Picking a crystal from crystals of space group Immm to match a set bulk modulus

Problem: which of 11 crystals of space group Immm has a bulk modulus of 261.38 GPa, within 6.00 GPa? I calculate the bulk modulus with HSE06 in the unnamed code, one candidate at a time. The table below shows the formation energy for every candidate, taken from earlier calculations.

| candidate | formation energy (eV/atom) |
|---|---|
| VPt2 | -0.64 |
| Nb2CuSi2 | -0.58 |
| Sr2MnO3 | -2.42 |
| NbMo3 | -0.10 |
| Y2TaAs3O | -1.43 |
| VMo3 | -0.12 |
| Hf3TiO8 | -3.48 |
| Nb2NiSi2 | -0.83 |
| Nb2PtSi2 | -0.86 |
| VNi2 | -0.14 |
| HfTi2C3 | -0.98 |

Among crystals of space group Immm, a higher formation energy has mostly gone with a higher bulk modulus in earlier results, and this guides my choice. My first choice is Nb2PtSi2, which gives 225.78 GPa. The value is too low, so the next candidate is VNi2, with a higher formation energy of -0.14 eV/atom. It yields 235.91 GPa. Since that falls short, I pick NbMo3, with the higher formation energy of -0.10 eV/atom. Its result is 261.08 GPa. This is the crystal I was looking for, found after three runs.